# Identifying, among crystals that contain cadmium, a crystal with a specified minimum direct gap

The aim here is to identify, among 13 crystals that contain cadmium, a crystal whose minimum direct gap equals 0.47 eV within 0.09 eV. Candidates are calculated one after another with r2SCAN in the unnamed code. Prior to these calculations, all structures were relaxed with PBE. The following table lists the candidates together with their known mean atomic mass.

```
candidate   structure  mean atomic mass (u)
Cd5Te4Se          R3m                 115.1
Cd6TeSe2S3       P31m                  88.0
BaCdSeO            Pm                  86.2
MgZn3Cd2O6         C2                  45.1
Cd2HgTe2Se       Imm2                 126.6
Cd4SeS3          P3m1                  78.1
MgCd3O4            Cm                  53.2
NaCdAsO4         Pnma                  39.2
CsLiCdF4       P4/mmm                  46.9
Zn3CdS4          P3m1                  54.6
Zn2Ga2CdO6        R3m                  43.5
MgZnCdO3         P3m1                  41.7
CdHgS2           P3m1                  94.3
```

Among crystals that contain cadmium, a higher mean atomic mass has in earlier results mostly gone together with a smaller minimum direct gap. The search draws on this tendency.

1. The search begins with Cd4SeS3, whose minimum direct gap is calculated to be 1.20 eV.
2. This result is too high, so a crystal with a higher mean atomic mass is taken next: CdHgS2, with a mean atomic mass of 94.3 u. It gives 0.52 eV.

With this value, the crystal meets the target of 0.47 eV and the search is complete after two runs.